This search looks for the pressure that gives TiMnO3 (R3c) a volume per atom of 10.97 Å³, within 0.03 Å³. All runs use PET-OMat-S in UPET. The available settings are 0, 2.5, 5, 7.5 and 10 GPa. No others can be run.

The search starts at 0 GPa, which gives 11.14 Å³.

The value so far is too high. It is known that pressure lowers the volume per atom. So the next setting is 5 GPa. It gives 10.79 Å³.

Drawing a straight line through the two latest runs points to about 2.4 GPa. So the next run is at 2.5 GPa, which gives 10.95 Å³.

The value is within the tolerance. The target was 10.97 Å³. Runs made: three runs.